The aim is to find which of 17 films that contain magnesium has a work function of 3.20 eV, within 0.10 eV. The work function is calculated with PBE in the unnamed plane-wave code, one candidate at a time.

Previous calculations supply the mean nearest-neighbour distance of all candidates, as shown in the table below.

```
candidate	crystal structure	film	mean nearest-neighbour distance (Å)
MgZnO2(100)	Cmmm	11.8 Å	1.9345
MgPb(11-20)	R-3m	8.9 Å	3.1199
LaMg(110)	CsCl type	8.4 Å	3.3741
Mg3ZnIn2(010)	P-62m	9.9 Å	2.9796
MgCdO2(10-10)	R-3m	4.5 Å	2.0180
Li2Mg(100)	Cmcm	7.3 Å	2.8202
Mg2CdO3(10-10)	P-3m1	8.1 Å	2.0106
MgTiTlAg(110)	F-43m	9.6 Å	2.8483
Mg2Ti2InTlAg2(110)	–	10 Å, In at the surface	2.8575
Mg3Zn4Cu2O9(010)	–	15 Å, Cu at the surface	1.9501
Mg2Ti2GaTlAg2(110)	–	10 Å, Ga at the surface	2.8182
MgAlAu2(10-10)	P6_3/mmc	11.5 Å	2.6565
Mg2Cu3Au(001)	–	13 Å, Mg at the surface	2.6029
MgZr3Hf2(11-20)	–	10 Å, Mg at the surface	3.0835
Mg2ZnAg(110)	Heusler	7.0 Å	2.8623
Mg2PdPt(010)	C2/m	9.0 Å	2.6703
MgZnPd2(101)	–	9 Å, Mg at the surface	2.6292
```

In earlier results for films that contain magnesium, candidates with a larger mean nearest-neighbour distance have mostly had a smaller work function. This is used here to narrow the choice.

The first calculation, for Li2Mg(100), yields a work function of 3.33 eV. Since the last result is too high, Mg2ZnAg(110) is chosen next for its larger mean nearest-neighbour distance of 2.8623 Å. The calculation gives 3.95 eV. The result for Mg2ZnAg(110) moved away from the target, contrary to the rule of thumb, so the mean nearest-neighbour distance is evidently not all that counts. The search continues. To bring the value down toward the target, we move to a larger mean nearest-neighbour distance with LaMg(110), whose mean nearest-neighbour distance is 3.3741 Å. Its result is 3.23 eV. This is the crystal the search was looking for, so no further candidates need to be checked.